## Which of the crystals of three elements has the effective hole mass we want

The goal: among 11 crystals of three elements, find an effective hole mass of 0.959 mₑ. Within 0.030 mₑ is fine. The effective hole mass comes from HSE06, run in VASP, candidate by candidate. Earlier calculations gave the minimum direct gap for every candidate. The table lists them.

| candidate | minimum direct gap (eV) |
|---|---|
| Ba3Se2S (Immm) | 3.12 |
| Al3GaP4 (Amm2) | 2.31 |
| AlCuTe2 (I-42d) | 2.20 |
| CsNa2As (Heusler) | 1.19 |
| Cs2Sn2O3 (R-3m) | 1.71 |
| TaAgO3 (cubic perovskite) | 3.69 |
| CsNa2P (Heusler) | 1.60 |
| Sr2CaSe3 (P-3m1) | 3.82 |
| SrMgO2 (P4/mmm) | 3.49 |
| MgGeSb2 (I-42d) | 0.94 |
| RbCdF3 (cubic perovskite) | 6.78 |

We look at earlier results for crystals of three elements. Those with a larger minimum direct gap mostly show a larger effective hole mass. So we choose with that in mind. We start with Cs2Sn2O3. Its effective hole mass comes out at 0.272 mₑ. That's below the target. We go for a larger minimum direct gap: Sr2CaSe3, with 3.82 eV. Result: 0.424 mₑ. Too low. So next we want a larger minimum direct gap. That's RbCdF3, at 6.78 eV. It gives 0.973 mₑ. So this is the crystal we were looking for.